The aim is to identify, among 10 crystals of space group Immm, one with a band gap of 1.13 eV within 0.10 eV. The candidates are calculated one after the other with optB88-vdW in CP2K. All calculations were performed on structures that had been relaxed with r2SCAN beforehand.

The mean atomic mass of each candidate is already known and is listed in the table below.

| candidate | mean atomic mass (u) |
|---|---|
| LiC | 9.5 |
| AlGa2N3 | 34.7 |
| Li9Bi2Sb | 50.2 |
| ZrHf4N5 | 87.5 |
| Zr2HfN3 | 67.2 |
| KNi2Sb2P2 | 66.0 |
| Zr4HfO10 | 46.9 |
| Hf3Ti2C5 | 69.1 |
| AgW3 | 164.8 |
| NaC | 17.5 |

The selection makes use of the observation, from earlier results for crystals of space group Immm, that a higher mean atomic mass is mostly accompanied by a smaller band gap.

A value of 3.66 eV results for NaC, the first candidate. This result is too high, so a crystal with a higher mean atomic mass is taken next: ZrHf4N5, with a mean atomic mass of 87.5 u. It gives 0.00 eV. A straight line through the last two points meets the target at a mean atomic mass of about 65.9 u. The candidate nearest to this among those left is KNi2Sb2P2 (66.0 u), which gives 0.00 eV. To raise the result, a crystal with a lower mean atomic mass is required, and AlGa2N3, with 34.7 u, is selected. It gives 1.20 eV. This crystal is therefore the one that was sought, and the search ends.